### Finding the biaxial strain in the (001) plane that gives SbSeI (Pnma) a chosen density

The biaxial strain in the (001) plane is varied until the density of SbSeI (Pnma), calculated with rev-vdW-DF2 in Quantum ESPRESSO 7.5, lies within 0.007 g/cm³ of 5.567 g/cm³. The choice is limited to 0, +0.75, +1.5 and +2.25 %, since runs are possible only there.

At 0 %, the first run gives 5.654 g/cm³. So far the result is too high, and stretching a crystal usually lowers its density. The search therefore continues with +0.75 %, giving 5.609 g/cm³.

Through the last two results, a straight line meets the target at about +1.45 %, so the next run is at +1.5 %. It gives 5.564 g/cm³. That lies close enough to the target of 5.567 g/cm³, and the search stops here.